In this exercise, the effective electron mass of 11 crystals that contain sulfur is calculated candidate by candidate with RPBE in SIESTA, until one is found at 2.51 mₑ within 0.01 mₑ. The table below lists the minimum direct gap of the candidates, as obtained in earlier calculations.

```
candidate     structure  minimum direct gap (eV)
AuBS2             I-42d                      1.8
MgCd3Se2S2         P3m1                      1.2
ZrSn3S8            R-3m                      0.7
Mg2C2S3O3            C2                      2.5
BeCdSeS            P3m1                      1.1
BaPbSO              R3m                      2.0
GaCuSeS              Cc                      0.4
ZnBe2Cd3Se5S       P3m1                      0.8
ZnCd3Sn2Se5S       P3m1                      0.8
Mg2TeS              R3m                      1.6
Mg5TeSe2S2          R3m                      1.5
```

The choice is guided by a tendency seen in earlier results for crystals that contain sulfur: a larger minimum direct gap mostly goes with a larger effective electron mass.

The search starts at ZrSn3S8, whose calculated effective electron mass is 0.19 mₑ.

Too low a value calls for a larger minimum direct gap. The next candidate is Mg2C2S3O3, at 2.5 eV, and it yields 2.51 mₑ.

The value is within the tolerance of the target, and this crystal is the one sought.